For NbMn2Al (Heusler), we seek the biaxial strain in the (001) plane that brings the density to 7.016 g/cm³, allowing a deviation of 0.006 g/cm³. The values come from VASP calculations with PBE. Calculations are available at -0.5, 0, +0.5 and +1 % and at no other settings.

At 0 %, the starting point, the result is 7.089 g/cm³. So far the result is too high. It is known that stretching a crystal usually lowers its density, and this points the search toward +0.5 %. The value there is 7.051 g/cm³. The linear estimate from the last two runs is about +0.96 %, and the nearest available setting, +1 %, yields 7.013 g/cm³. That is close enough to the target of 7.016 g/cm³, so no further run is needed.